Strain along [0001] under uniaxial stress and the volume per atom of GaAlP2 (P3m1)

The goal is the strain along [0001] under uniaxial stress at which GaAlP2 (P3m1) has a volume per atom of 20.538 Å³, to within 0.020 Å³. Runs use PET-MAD-S 1.6 in UPET. Settings available for runs: -1.6, -0.8, 0, +0.8 and +1.6 %. Intermediate values are not covered.

The search begins at 0 %, with a result of 20.433 Å³.

The value so far is too low. Since stretching a crystal usually gives it more volume, the next setting is +0.8 %, which gives 20.538 Å³.

That is close enough to the target of 20.538 Å³, and no further runs are needed.